Finding the biaxial strain in the (001) plane that gives ZnO2 (Pa-3) the wanted minimum direct gap

The question is at which biaxial strain in the (001) plane the minimum direct gap of ZnO2 (Pa-3) reaches 3.75 eV, within 0.01 eV. We answer it with TASK calculations in GPAW. The structures weren't relaxed again. They had been relaxed with HSE06 before. We can only run the calculation at a fixed set of settings, namely 0, +1, +2 and +3 %.

We start at 0 % and get 3.83 eV. So the opening run was at the edge of the range, and it gave too high a value. There is no room to go further out, which means every remaining candidate is on one side. We take +1 % next and get 3.78 eV. Using a straight line through the two latest runs, we'd expect the target at about +1.6 %. We run the nearest setting, +2 %, and get 3.74 eV. This result is within the tolerance, which ends the search.